For ZnS (zinc blende), the thickness of a film with (110) faces giving an electron affinity of 3.58 eV, within 0.02 eV, was sought. The runs used PBEsol in Quantum ESPRESSO. Runs were available for 3.8, 7.6, 11.4 and 15.1 Å, and only for these.

A first run was made at 3.8 Å. It gave 3.25 eV. The value from the first run was too low. That run had used an extreme setting, so all remaining settings lay on one side of it, and 11.4 Å came next, giving 3.68 eV. The runs at 3.8 Å and 11.4 Å fell on opposite sides of the target. A run at 7.6 Å, in between, gave 3.58 eV. This lay close enough to 3.58 eV, and the search was ended after three runs.